## Biaxial strain in the (0001) plane as a control of the in-plane stress in LaGdO3 (P3m1)

Using MACE-MPA-0 in MACE, we search for the biaxial strain in the (0001) plane at which LaGdO3 (P3m1) has an in-plane stress of −5.0 GPa, to within 0.5 GPa. Calculations are available only at -2, -1, +1 and +2 %.

The first run, at +2 %, gives 4.3 GPa. It is known that more stretching needs more tensile stress. As the result was too high, the search moved to +1 % and obtained 2.3 GPa. Drawing a straight line through the last two results gives about −2.6 % for the target. At −2 %, the nearest setting available, the result is −5.2 GPa. With this, the search for −5.0 GPa is complete after three runs.

The following table summarizes all runs in the order in which they were carried out.

| strain (%) | in-plane stress (GPa) |
|---|---|
| 2 | 4.3 |
| 1 | 2.3 |
| −2 | −5.2 |